For Ba2ZrSnO6 (Fm-3m), we search for the pressure that brings the density to 6.84 g/cm³, allowing a deviation of 0.01 g/cm³. All runs use PET-MAD-S 1.6 in UPET 0.3.1. Only the following settings are available for runs: 0, 1.5, 3 and 4.5 GPa.

Starting at 3 GPa, we find 6.79 g/cm³.
Our current result is too low. We know that pressure raises the density, and this tells us to move to 4.5 GPa. There the value is 6.84 g/cm³.
The value falls within the tolerance, so no further runs are needed. In all, the search took two runs.